Out of 11 crystals of three elements, the aim was to find one with an effective hole mass of 1.4 mₑ, allowing 0.1 mₑ. Candidates were calculated one after another with PW91 in SIESTA.

Each candidate's minimum direct gap had been calculated earlier. The values were as follows.

<table>
<tr><th>candidate</th><th>structure</th><th>minimum direct gap (eV)</th></tr>
<tr><td>LaScO3</td><td>I4/mcm</td><td>3.307</td></tr>
<tr><td>Cd7SeS6</td><td>R3m</td><td>0.750</td></tr>
<tr><td>CdZnS2</td><td>P3m1</td><td>1.429</td></tr>
<tr><td>GaAl3N4</td><td>P3m1</td><td>3.235</td></tr>
<tr><td>Mg3CdS4</td><td>Amm2</td><td>2.492</td></tr>
<tr><td>ScGaP2</td><td>P3m1</td><td>1.356</td></tr>
<tr><td>GaInO3</td><td>R3c</td><td>1.326</td></tr>
<tr><td>GeSe4C</td><td>Cc</td><td>1.093</td></tr>
<tr><td>Al3P2N</td><td>I-4m2</td><td>0.834</td></tr>
<tr><td>AlInAs2</td><td>R3m</td><td>0.335</td></tr>
<tr><td>Li4AgCl5</td><td>Immm</td><td>3.652</td></tr>
</table>

Earlier data on crystals of three elements showed a larger minimum direct gap mostly paired with a larger effective hole mass. The next candidate was chosen with this in mind. The search started with GeSe4C. Its effective hole mass was 1.0 mₑ. The last value fell short of the target, so Mg3CdS4, with its larger minimum direct gap of 2.492 eV, was calculated next, giving 0.8 mₑ. Against expectation, Mg3CdS4 took the result further from the target. This showed that more than minimum direct gap was involved, and the search continued. Since the value was below the target, the search moved to a larger minimum direct gap with Li4AgCl5, at 3.652 eV, which gave 1.5 mₑ. The value was close enough to 1.4 mₑ, and the search stopped with this crystal.